For ZrHf (R-3m), which thickness of a film with (10-10) faces gives a surface energy of 1.78 J/m² within 0.01 J/m²? Calculations with PET-MAD-S 1.6 in UPET answer this. Results can be obtained only for 3.7, 4.6, 5.5 and 6.4 Å.

Run 1 at 4.6 Å gives 1.76 J/m².

Below target. We try 5.5 Å to learn which way to move. It gives 1.78 J/m².

This falls within the tolerance, and the search is done.